## Finding the strain along [001] under uniaxial stress at which LaP (rock salt) reaches a target volume per atom

The question addressed here is which strain along [001] under uniaxial stress brings the volume per atom of LaP (rock salt) to 26.4 Å³, to within 0.1 Å³, and it is answered by a series of PBEsol calculations with the unnamed code. Only the settings -1.5, -0.75, 0, +0.75 and +1.5 % are admissible in the runs, which means that the search proceeds over these values alone.

The first run, at 0 %, gives 26.7 Å³. As the current result is too high and stretching a crystal usually gives it more volume, the search continues on the side this indicates, with -1.5 %. That run gives 26.4 Å³. With this value inside the tolerance, the search is complete after two runs.